At what pressure does the c-axis phonon-limited resistivity at 300 K of Ti2AlC (P6_3/mmc) reach 30 μΩ cm, within 1 μΩ cm? Calculations with PBEsol in the unnamed code answer this. The choice of setting is limited to 0, 5, 10 and 15 GPa.

The first run, at 10 GPa, gives 27 μΩ cm. The value is too low, and one point gives no direction. A second run at 0 GPa gives 33 μΩ cm.

A straight line through the last two results points to 5.0 GPa. The nearest setting we can use is 5 GPa. It gives 30 μΩ cm. That is within the tolerance, so no further run is needed. Total: three runs.